Biaxial strain in the (11-20) plane as a control of the volume per atom in Zr3O (R-3c)

We determine the biaxial strain in the (11-20) plane at which the volume per atom of Zr3O (R-3c) reaches 19.433 Å³, within 0.020 Å³, using vdW-DF2 calculations in VASP 6.6.1. Calculations are available only at 0, +1, +2 and +3 %.

The first run, at 0 %, gives 19.074 Å³.

The value so far is too low. Since stretching a crystal usually gives it more volume, the next run used +1 %, which gave 19.261 Å³.

From the last two runs, a linear estimate puts the target at about +1.9 %. The closest available setting is +2 %, which gives 19.427 Å³.

This result lies within the tolerance, which ends the search after three runs.